# Selecting from crystals that contain lead by formation energy

This section identifies which of 15 crystals that contain lead has a formation energy of -0.731 eV/atom, within 0.090 eV/atom. We calculated candidates one by one with PBEsol in the unnamed code.

The table gives the mean atomic mass, known beforehand for all candidates.

```
candidate,mean atomic mass (u)
ZnCu2PbSe4 (I-4),89.4
ZnPb3Te2Se2 (R3m),137.5
Ca6PbBiN2 (Fm-3m),68.5
BaMn2Pb2 (I4/mmm),132.3
La2MnCoPb2 (P-4m2),134.3
ZrTi2Pb3O9 (Pm),63.5
MnPb3Te2Se2 (Pm),136.2
ScPb2SbO6 (Amm2),67.7
Ba2SrPbI2Cl2F4 (Pm),80.8
NbGaPb2O6 (Amm2),67.3
SiPbC2O8 (P3m1),32.3
SrPbO2 (P-3m1),81.7
CsRbPb2IBr2Cl3 (Pmm2),102.6
Cs2PbSe3 (Cmcm),118.3
TaAlPb2O6 (Pmm2),71.8
```

Earlier results for crystals that contain lead show that those with a higher mean atomic mass mostly have a higher formation energy. We used this to guide the choice. We began with SrPbO2, which gives -1.823 eV/atom. The result falls short of the target. BaMn2Pb2, with its higher mean atomic mass of 132.3 u, gives 0.073 eV/atom. The linear estimate for the mean atomic mass is 110.8 u. Among those left, Cs2PbSe3 is closest, at 118.3 u. Its value is -0.709 eV/atom. The result lies within the tolerance. This crystal is the one sought for a target of -0.731 eV/atom, found after three runs.